Here's the question. At what biaxial strain in the (11-20) plane does the mean nearest-neighbour distance of Hf3Ru3As2P (P-6) reach 2.5005 Å, within 0.0020 Å? We answer it with PBEsol calculations in GPAW. Runs are possible at -3, -1.5, 0, +1.5 and +3 %. That's the full list.

Let's begin at +3 %. We get 2.5370 Å. The last value was too high. We know stretching a crystal usually moves its atoms apart. That tells us the side to search. +1.5 % is next, and it gives 2.5358 Å. Good direction. Not enough, though. We push on to 0 % and get 2.5321 Å. Right direction, too small a step. Next is −3 %. Result: 2.4992 Å. That is within the tolerance. We stop here. Interpolated between the runs, the setting for exactly 2.5005 Å is about −2.88 %.